Using PBEsol in the unnamed plane-wave code, I searched for the biaxial strain in the (001) plane that gives NiF2 (rutile) a maximum zone-centre phonon frequency without LO shift of 480 cm⁻¹, within 2 cm⁻¹. Only the settings -1.6, -0.8, 0, +0.8 and +1.6 % can be calculated here.

The run at 0 % comes first and gives 490 cm⁻¹.

That is too high, and from one run I cannot tell which way to go, so I make a second run at −1.6 %. It gives 511 cm⁻¹.

Drawing a straight line through the last two results, I expect the target at about +0.76 %. At +0.8 %, the nearest setting, I get 480 cm⁻¹.

This falls within the tolerance, so I ended the search.

For reference, here are all of these runs in the order in which I carried them out.

```
strain (%)  max. phonon at Γ, no LO shift (cm⁻¹)
0                                            490
−1.6                                         511
0.8                                          480
```